Question: for which share of S replaced by Te is the formation energy of Zn4SeS3 (Amm2) equal to -0.2968 eV/atom, within 0.0300 eV/atom? I settle it with calculations at the LDA level in SIESTA 5.4.2. I can only carry out calculations at 0, 33.3, 66.7 and 100 % and at no other setting.

I start at 66.7 %, which gives -0.4651 eV/atom. Too low. I need a second run to see which way to move, and at 0 % I obtain -0.8686 eV/atom. A linear estimate from the last two runs puts the target at about 95 %. I use the nearest setting, 100 %, and obtain -0.3078 eV/atom. That is close enough to the target of -0.2968 eV/atom, and I stop.